The search covers 10 crystals that contain nickel. Target: a transverse speed of sound of 2.79 km/s, tolerance 0.04 km/s. Each candidate is calculated separately with EAM in LAMMPS. Volume per atom for each candidate, from earlier calculations:

\begin{tabular}{lrr}
\hline
candidate & structure & volume per atom (Å³) \\
\hline
NiCu2Ag & P4mm & 13.34 \\
Fe4Ni3 & R-3m & 11.34 \\
NiPdPt2 & Pmmm & 13.82 \\
NiCu2Pt & P4/mmm & 11.69 \\
FeNi2Pt & Pm & 11.58 \\
CoNi2Cu & C2/m & 11.17 \\
CoNiCu & C2/m & 11.26 \\
Co2Ni9Pt & P-3m1 & 11.07 \\
Fe2Ni3Pt3 & Pmm2 & 12.20 \\
Fe2CoNi5 & Pmmm & 11.12 \\
\hline
\end{tabular}

The choice of candidate follows a trend seen in earlier results for crystals that contain nickel. There, a larger volume per atom mostly comes with a lower transverse speed of sound.

Starting with FeNi2Pt, the calculated transverse speed of sound is 2.07 km/s. Since the value falls short of the target, Fe2CoNi5 is chosen next for its smaller volume per atom of 11.12 Å³. Result: 2.78 km/s. This is the crystal sought, and the search ends.